We search 11 crystals that contain molybdenum for a transverse speed of sound of 2.0 km/s. The tolerance is 0.1 km/s. Candidates are calculated one after the other with MACE-MPA-0 in MACE 0.3.16.

Known values of volume per atom from earlier calculations:

| candidate | structure | volume per atom (Å³) |
|---|---|---|
| NbCoRuMo | Pmmm | 14.6 |
| PtIrMo6 | Pm-3 | 15.5 |
| VMoSi | half-Heusler | 16.4 |
| Fe3Mo | Cu3Au type | 11.6 |
| ZrTaAl12WMo | Pmm2 | 15.4 |
| Al2RhMo | P4/mmm | 14.0 |
| ZrHfMoN3 | I4mm | 11.5 |
| HfMoTe2Se2 | P2/m | 25.9 |
| Ru3Mo | Cu3Au type | 14.5 |
| NiPtMo2 | P2/m | 14.5 |
| TaMoC2 | P-6m2 | 11.0 |

Among crystals that contain molybdenum, those with a larger volume per atom mostly have a lower transverse speed of sound, according to earlier results. The search uses this trend.

The search begins with ZrTaAl12WMo, which gives 3.9 km/s. Too high, so a crystal with a larger volume per atom is tried: HfMoTe2Se2, at 25.9 Å³, which gives 1.6 km/s. Since the value is too low, we try VMoSi. Its volume per atom of 16.4 Å³ is smaller. The result is 1.9 km/s. This is the crystal sought. In total, three runs were made.